Finding the pressure that gives Rb (bcc) a target mean nearest-neighbour distance

I look for the pressure at which the mean nearest-neighbour distance of Rb (bcc) comes to 3.905 Å, within 0.050 Å, using PBEsol in ABINIT 10.8.3. My calculations cover 0, 1.5, 3, 4.5 and 6 GPa and nothing else.

I start at 0 GPa, which gives 4.819 Å.

The last result was too high. Since pressure usually brings the atoms closer together, the target lies toward 3 GPa, and that run gave 4.149 Å.

From a straight line through the last two points, the target should lie at about 4.1 GPa. The closest setting I can use is 4.5 GPa, and it gives 3.997 Å.

A straight line through the last two runs reaches the target at about 5.4 GPa. The nearest available setting is 6 GPa, which gives 3.880 Å.

This result is within the tolerance, which ends the search after four runs.

Here is the complete set of runs, in the sequence in which I performed them.

| pressure (GPa) | mean nearest-neighbour distance (Å) |
|---|---|
| 0 | 4.819 |
| 3 | 4.149 |
| 4.5 | 3.997 |
| 6 | 3.880 |